### Which of the crystals that contain iridium comes closest to a target mean nearest-neighbour distance

Among 14 crystals that contain iridium, which one reaches a mean nearest-neighbour distance of 2.721 Å, within 0.020 Å? Candidates are calculated one by one with PET-MAD-S 1.6 in UPET.

Below is the mean atomic mass of each candidate, which is known in advance.

```
candidate,structure,mean atomic mass (u)
IrRe3,I4/mmm,187.71
NbCu2Ir,P4/mmm,103.05
VPtIrRe,Pmm2,156.11
NiPt2IrSi4,Pm,94.18
NbIr,P4/mmm,142.56
Nb6AuIr,Pm-3,118.33
IrSnSe,P2_1/c,129.97
Ni5Pt2IrSi8,Pm,68.78
ZrIrSi2,Pmn2_1,84.90
NbIr3,Cu3Au type,167.39
Ir2B3,C2/m,83.37
PtIr4,I4/m,192.79
TaIrSi2,Pmn2_1,107.33
LaIr2Si2,P4/nmm,115.90
```

Earlier results for crystals that contain iridium show that those with a higher mean atomic mass mostly have a larger mean nearest-neighbour distance, which helps guide the choice.

1. For Ir2B3, the first candidate, the calculation gives 2.020 Å.
2. That is too low, so a crystal with a higher mean atomic mass comes next: PtIr4, whose mean atomic mass is 192.79 u. It gives 2.713 Å.

Close enough: this is the crystal that was wanted.